Target: a mean nearest-neighbour distance of 1.5516 Å, within 0.0004 Å, for InB2N3 (single layer). Setting varied: strain along the line at right angles to a shortest lattice vector under uniaxial stress. Method: LDA in ABINIT 10.8.3. No setting other than 0, +0.75, +1.5 and +3 % can be run.

The search starts at 0 %, which gives 1.5503 Å. The value so far is too low. Since stretching a crystal usually moves its atoms apart, the next run uses +1.5 %, which gives 1.5546 Å. Drawing a straight line through the last two points puts the target near +0.45 %. At +0.75 %, the nearest available setting, the value is 1.5525 Å. No setting meets the tolerance. The results for 0 % and +0.75 % bracket the target of 1.5516 Å, but neither lies within tolerance. The closest is +0.75 %, at 1.5525 Å. A straight line between the two results reaches 1.5516 Å at about +0.44 %.